## Finding the biaxial strain in the (100) plane that gives Li2AsPS6 (Cm) the density I want

Which biaxial strain in the (100) plane brings the density of Li2AsPS6 (Cm) to 2.27 g/cm³, within 0.01 g/cm³, can be answered with PBE calculations in Quantum ESPRESSO 7.5, and that is what was done here. The choice is restricted to 0, +1, +2 and +3 %, since those are the only settings at which runs can be made.

A first calculation at 0 % comes out at 2.31 g/cm³. The value so far is too high, and since stretching a crystal usually lowers its density, the next setting to try is +2 %, which gives 2.23 g/cm³. Following a linear estimate based on the last two runs, the target lies near +1.0 %. The nearest available choice, +1 %, gives 2.27 g/cm³. This is close enough to the target of 2.27 g/cm³, and the search ends after three runs.